# The biaxial strain in the (001) plane that brings ZrTiO4 (I-4m2) to the wanted maximum zone-centre phonon frequency without LO shift

You want to know what biaxial strain in the (001) plane brings the maximum zone-centre phonon frequency without LO shift of ZrTiO4 (I-4m2) to 712 cm⁻¹, give or take 4 cm⁻¹. I find out with PBEsol in VASP. I can run the calculations at -3, -2, -1 and 0 % and at no other settings.

At -3 %, the first run comes out at 719 cm⁻¹. The first run was made at an extreme of the available settings, and the value obtained was too high. Only the settings on one side therefore remain, and -2 % is taken next. It gives 700 cm⁻¹. Although 712 cm⁻¹ falls between the results for the neighbouring settings -3 % and -2 %, neither of them comes within the tolerance, so the search ends without a match. Of the two, -3 % comes closest with 719 cm⁻¹, and interpolating linearly between them puts the target near -2.6 %.